**Matching a required effective electron mass within crystals that contain antimony**

There are 11 crystals that contain antimony to choose from, and the goal is an effective electron mass of 0.273 mₑ within 0.010 mₑ. Candidates are calculated in turn with rev-vdW-DF2 in VASP. The band gap of each candidate is already known from earlier calculations:

| candidate | structure | band gap (eV) |
|---|---|---|
| ScSbO3 | P4mm | 0.617 |
| BiSbS3 | Cm | 0.610 |
| ScPtSb | half-Heusler | 0.639 |
| SbSBr | Pnma | 1.605 |
| Sb6Te3Se4S2 | P-1 | 0.394 |
| TiSb2O6F2 | P-3m1 | 1.411 |
| Sn2SbS2Br3 | Cmc2_1 | 0.817 |
| InSbSe | Pm | 0.714 |
| Sc2GeSb2Se7 | P-3m1 | 0.412 |
| BiSbSe2S | Cm | 0.355 |
| BiSbSeS2 | R3m | 0.298 |

Among crystals that contain antimony, a larger band gap has mostly gone with a larger effective electron mass in earlier results, so the next candidate is chosen accordingly.

Starting with Sb6Te3Se4S2, the calculated effective electron mass is 0.132 mₑ.

The last result lies below the target. Going to a larger band gap, the choice is ScSbO3 with 0.617 eV, giving 0.311 mₑ.

A straight line through the last two results puts the target at a band gap of about 0.570 eV. Of the remaining candidates, BiSbS3 comes closest with 0.610 eV, and it gives 0.222 mₑ.

After three runs, the search ends without a match. Going by the results so far and the rule that guided the search, the crystal we want should have a band gap between 0.610 eV and 0.617 eV, but none of the untried candidates falls in that window. The closest result was that of ScSbO3, at 0.311 mₑ.